Our goal: tune the pressure until the Debye temperature of CoSi (P2_13) comes to 638.8 K, to within 0.9 K. Each run is a PET-OMAD-S calculation done in UPET. The settings we can run are 0, 1.5, 3 and 4.5 GPa, and those are the only ones available to us.

First we try 0 GPa. The result is 632.5 K. Starting at the edge of the available settings gave a value below what we want. Nothing lies past that edge, so the search can only continue inward, with 1.5 GPa. That run gives 638.8 K. This result is close enough to the target of 638.8 K, which ends the search.